Goal: find the share of Zn replaced by Pb at which ZnTe (zinc blende) has a maximum zone-centre vibration frequency of 115.36 cm⁻¹, within 4.00 cm⁻¹. We use SevenNet-l3i5+D3(BJ) calculations in SevenNet 0.13.0. The data set covers 0, 25, 50, 75 and 100 % and no other settings.

The first run, at 50 %, gives 172.60 cm⁻¹. This is above the target, and the direction is not yet known. The next run is at 0 % and gives 192.32 cm⁻¹. This moved away from the target. So we go the other way, to 100 %. The result is 113.29 cm⁻¹. That is within the tolerance. In total the search took three runs.